Among 9 crystals of space group Pmc2_1, we look for a minimum direct gap of 2.4 eV, allowing a tolerance of 0.1 eV. The minimum direct gap is computed with PBE0@PBE in GPAW, one candidate at a time. All structures used here were relaxed beforehand with rev-vdW-DF2. Each candidate's mean atomic mass is available beforehand and is shown below.

```
candidate  mean atomic mass (u)
Ge2TeSe                   87.96
SrGeS2                    56.09
WCl2O2                    57.35
Sn2SeS                    87.11
WMoO6                     46.97
WMoTe3S                  115.77
GeSnTeSe                  99.48
GeSnS2                    63.86
GePbS2                    85.99
```

Earlier results for crystals of space group Pmc2_1 show a tendency for the minimum direct gap to be smaller when the mean atomic mass is higher. This is used to guide the selection.

The search begins with Sn2SeS. Its minimum direct gap is 1.9 eV.

With the result below the target, we continue with GePbS2, whose mean atomic mass is lower at 85.99 u. It gives 2.4 eV.

This crystal matches the target of 2.4 eV within the tolerance and is the one that was looked for.